We look for the strain along [001] under uniaxial stress that brings the mean nearest-neighbour distance of Si4Ge5Sn (Cm) to 2.450 Å, allowing a deviation of 0.001 Å. Each run uses PBE in VASP 6.6.1. The available settings are 0, +1.5, +3 and +4.5 %, and no other values can be run.

The search begins with a run at 0 %, which gives 2.441 Å. It is known that stretching a crystal usually moves its atoms apart. Since the value so far is too low, this points the search toward +3 %, and that setting gives 2.456 Å. The linear estimate from the last two runs is about +1.8 %. The closest setting we can use is +1.5 %, and there the result is 2.450 Å. The search is therefore complete after three runs, with the result within the tolerance.